### Screening crystals that contain indium for a target effective hole mass

We looked for a crystal with an effective hole mass of 0.24 mₑ, give or take 0.01 mₑ, among 15 crystals that contain indium. Candidates were calculated one by one with PBE+D3(BJ) in SIESTA. Here is the band gap for each candidate, taken from earlier calculations.

| candidate | structure | band gap (eV) |
|---|---|---|
| GaIn3TeSe3 | Cm | 0.32 |
| Al2GaInSb2As2 | Pmm2 | 0.30 |
| ZnIn2Te4 | I-42m | 0.65 |
| AlGa2In3N6 | Cm | 0.66 |
| In2HgS4 | spinel | 0.64 |
| AlGa9In2Se12 | P31m | 0.90 |
| ZnIn2Te2Se2 | Fmm2 | 0.42 |
| GaIn2Se3 | Cm | 0.45 |
| Al2GaIn3Se4S2 | Cm | 0.96 |
| Al3In3Se4S2 | Cm | 1.07 |
| ZnIn2Se4 | I-42m | 0.85 |
| Al2Ga2InSb5 | Imm2 | 0.36 |
| Ga2In4Se5S | Cm | 0.54 |
| GaInS2 | P-3m1 | 1.08 |
| GaInS2 | P-6m2 | 1.09 |

Among crystals that contain indium, a larger band gap has mostly gone with a larger effective hole mass in earlier results, and the search uses that as a guide.

1. We start with Al2GaIn3Se4S2, which gives 0.29 mₑ.
2. That is too high, so next comes a crystal with a smaller band gap: AlGa9In2Se12, at 0.90 eV. It gives 0.24 mₑ.

That matches the target of 0.24 mₑ, so the search ends here.